Calculations with r2SCAN+D3(BJ), performed in the unnamed code, are used to locate the pressure at which H2C7S6 (P-1) has a density of 2.27 g/cm³, within 0.02 g/cm³. Calculations are available only at the following settings: 0, 2, 4 and 6 GPa.

A first calculation at 0 GPa yields 2.03 g/cm³. It is well established that pressure raises the density. As the current result was too low, the setting 4 GPa was the sensible next choice, and it returned 2.41 g/cm³.

On a linear estimate from the last two runs, the target lies near 2.5 GPa. The nearest setting on offer is 2 GPa, with a result of 2.27 g/cm³. That is close enough to the target of 2.27 g/cm³, so the search stops after three runs.

Taken together, the runs described above are set out in the table that follows, in chronological order.

| pressure (GPa) | density (g/cm³) |
|---|---|
| 0 | 2.03 |
| 4 | 2.41 |
| 2 | 2.27 |